Choosing the biaxial strain in the (0001) plane at which AlCu (R-3m) attains a required volume per atom

This section looks for the biaxial strain in the (0001) plane at which the volume per atom of AlCu (R-3m) comes to 13.71 Å³ (to within 0.04 Å³). The calculations use optB88-vdW in CP2K 2026.2. A run may be requested at -3, -2, -1 and 0 %, but not at any other setting.

At 0 %, the starting point, the result is 13.99 Å³.

The value so far is too high. Since stretching a crystal usually gives it more volume, the next setting to try is −1 %, which gives 13.80 Å³.

The direction was right, but the step fell short, so we continue to −2 %. The result is 13.59 Å³.

The search ends without a setting that fits. Between −2 % and −1 %, which sit next to each other among the available settings, the results bracket 13.71 Å³ but both miss the tolerance. The nearer one is −1 %, giving 13.80 Å³, and a straight-line estimate places the target at about −1.4 %.

All of the runs set out above are collected in the following table, in the order in which they were made.

| strain (%) | volume per atom (Å³) |
|---|---|
| 0 | 13.99 |
| −1 | 13.80 |
| −2 | 13.59 |